This section looks for a net spin moment per atom of 0.170 μB, within 0.010 μB, among 8 single layers. We compute the net spin moment per atom of each candidate separately, with r2SCAN+D3(BJ) in the unnamed code.

Earlier calculations give the mean nearest-neighbour distance of each candidate. The table lists these values.

<table>
<tr><th>candidate</th><th>mean nearest-neighbour distance (Å)</th></tr>
<tr><td>VMoO5</td><td>1.71</td></tr>
<tr><td>CuCl2</td><td>2.28</td></tr>
<tr><td>LaNdSe6</td><td>2.89</td></tr>
<tr><td>VSnS4</td><td>2.43</td></tr>
<tr><td>NaTiWO4</td><td>2.06</td></tr>
<tr><td>VBiTe3</td><td>2.87</td></tr>
<tr><td>ZrHfV2Se8</td><td>2.57</td></tr>
<tr><td>LaNdTe6</td><td>3.17</td></tr>
</table>

Earlier work on single layers shows a trend. A larger mean nearest-neighbour distance mostly comes with a larger net spin moment per atom. The next candidate is chosen with this in mind. The search begins with NaTiWO4, which gives a net spin moment per atom of 0.091 μB. Too low. The next candidate should have a larger mean nearest-neighbour distance. VSnS4, at 2.43 Å, gives 0.167 μB. The crystal matches the target within the tolerance. The search ends.